At which strain along [111] under uniaxial stress would the transverse speed of sound of Be2C (antifluorite) come to 9.82 km/s, within 0.01 km/s? This was determined by PBEsol calculations in Quantum ESPRESSO. The workflow allowed runs at -0.8, 0, +0.8 and +1.6 % and at no other settings.

The first run, at 0 %, gave 9.78 km/s.

The result was too low. With only one point, the direction was unknown, so +1.6 % was tried next, and it gave 9.69 km/s.

From the last two runs, a linear estimate placed the target near −0.71 %. The nearest available setting, −0.8 %, gave 9.82 km/s.

With the result within the tolerance around the target of 9.82 km/s, the search was complete after three runs.

For reference, the runs described above are listed below in the order in which they were made.

| strain (%) | transverse speed of sound (km/s) |
|---|---|
| 0 | 9.78 |
| 1.6 | 9.69 |
| −0.8 | 9.82 |